To find which of 13 crystals that contain oxygen has a density of 5.20 g/cm³ within 0.20 g/cm³, calculations with PBEsol in VASP were carried out candidate by candidate. Each candidate's mean atomic mass, known beforehand, is shown below.

```
candidate   structure  mean atomic mass (u)
Ba2BiAsO6       Fm-3m                 65.46
VCr2O6       P4_2/mnm                 27.88
ZnAgSbO4          I-4                 51.29
La2Hf2O7        Fd-3m                 67.89
Ba3BPO3      P6_3/mmc                 62.72
TaAgO3           Cmcm                 67.36
NaLaTiNbO6      F-43m                 39.87
Li16Nb2P8O        R-3                 20.76
Fe2SiO4        spinel                 29.11
NbFeSn2O6      P4/mmm                 48.22
Li4MgGeO4        C2/m                 18.87
LaScAl2O6          R3                 33.38
Hf2SiGeO8       I-4m2                 48.81
```

Earlier results for crystals that contain oxygen show that those with a higher mean atomic mass mostly have a higher density. This relation was used to guide the choice of candidates. A value of 3.37 g/cm³ was obtained for the first candidate, Li4MgGeO4. As the value fell short of the target, NaLaTiNbO6, whose mean atomic mass is higher at 39.87 u, was calculated next and gave 5.48 g/cm³. By a linear estimate from the two latest results, the target corresponds to a mean atomic mass of about 37.08 u. The closest remaining candidate, LaScAl2O6 at 33.38 u, yielded 5.35 g/cm³. This crystal is thus the one that was looked for, and no further candidates were calculated.